Among 13 crystals of space group P4/mmm that contain gold, we want one whose density is 12.661 g/cm³, within 0.400 g/cm³. The density is calculated for each candidate in turn, with r2SCAN in the unnamed code.

The mean atomic mass of each candidate is already known and is listed below.

| candidate | mean atomic mass (u) |
|---|---|
| NbAu3 | 171 |
| La2CuAu | 135 |
| Cs2AuPBr6 | 97 |
| In4AuPd | 127 |
| Sc3AuRu2 | 89 |
| AuPd2Sn | 132 |
| AuPt | 196 |
| Cs2AuSbCl6 | 80 |
| CoAu | 128 |
| CuAu | 130 |
| Al3AuRu2 | 80 |
| InAu | 156 |
| CoAuSn4 | 122 |

For crystals of space group P4/mmm that contain gold, earlier results point to a trend: the mean atomic mass and the density mostly rise together. So a higher mean atomic mass suggests a higher density, and we pick accordingly.

1. Starting with NbAu3, we get a density of 16.248 g/cm³.
2. Too high. Next is AuPd2Sn, whose mean atomic mass is lower at 132 u, and it gives 12.972 g/cm³.

This is the crystal we were looking for, so the search stops after two runs.